The question is at which biaxial strain in the (0001) plane the minimum direct gap of LaYCl6 (P-6) reaches 5.16 eV, within 0.01 eV. Calculations with HSE03 in VASP 6.6.1 answer it. Each crystal structure was first relaxed with r2SCAN. The present values were calculated afterwards. The set of accessible settings is limited to 0, +1, +2 and +3 %.

The first setting is 0 %. It yields 5.31 eV.

Step one took the extreme setting. The value came out too high. This leaves settings on a single side. +2 % is chosen next. The result is 5.16 eV. This lies within the tolerance. The search ends after two runs.